## Finding the biaxial strain in the (100) plane that gives Ni2SiGe (Pmc2_1) a chosen density

The task: find the biaxial strain in the (100) plane at which the density of Ni2SiGe (Pmc2_1) comes to 7.031 g/cm³, within 0.004 g/cm³. The runs use PBE in VASP. For this search, the available settings are -1.5, -1, -0.5 and 0 %. Values in between cannot be calculated.

We start at 0 %. The result is 6.973 g/cm³. Our value is too low. Because stretching a crystal usually lowers its density, the search moves toward -1 %. That run gives 7.029 g/cm³. The result matches 7.031 g/cm³ within the tolerance. We stop here.